We ask which of 12 crystals of four elements has an effective hole mass of 0.46 mₑ, within 0.09 mₑ. We compute the effective hole mass for one candidate at a time with PBE+D3(BJ) in SIESTA. Structural relaxation preceded these calculations and used PBEsol. Previous calculations provide the minimum direct gap for all candidates. The table below collects them.

```
candidate            minimum direct gap (eV)
B3SbAsP (Cm)                           1.098
Mg2Zn2OF6 (Pmmn)                       4.064
MgGa2GeN4 (I-4)                        2.035
Cs2RbInF6 (Fm-3m)                      5.704
Al4Sb2AsP (R3m)                        0.602
Al4Ga4AsP7 (P3m1)                      1.318
ZnCdSn2O6 (R3)                         1.437
MgCd2HgTe4 (Pm)                        0.849
CsRbPb2Cl6 (P4/mmm)                    1.972
Sr2Li2TeC (Pmn2_1)                     0.635
AlIn2AsP2 (I-4m2)                      1.062
Zn2CdSeS2 (P3m1)                       0.943
```

Previous results on crystals of four elements indicate that the effective hole mass is mostly larger where the minimum direct gap is larger. The search relies on this trend.

We start with CsRbPb2Cl6, which gives 0.19 mₑ. The result undershoots. A larger minimum direct gap should help, so we take MgGa2GeN4 (2.035 eV). It returns 0.48 mₑ. The target, 0.46 mₑ, is thus met by this crystal. In total the search took two runs.